# Determination of the biaxial strain in the (10-10) plane that sets the band gap of Al3InO6 (R3)

For Al3InO6 (R3), the biaxial strain in the (10-10) plane is varied until the band gap equals 3.571 eV within 0.010 eV. Each run uses PBE in ABINIT 10.8.3. Runs are possible only at the following settings: -1.5, -0.75, 0, +0.75 and +1.5 %.

A first calculation at -1.5 % gives 3.606 eV. The first run used the outermost setting and gave a value that is too high. Only settings on one side remain, so the next run uses -0.75 %. It gives 3.570 eV. This meets the target of 3.571 eV within the tolerance, and the search is complete after two runs.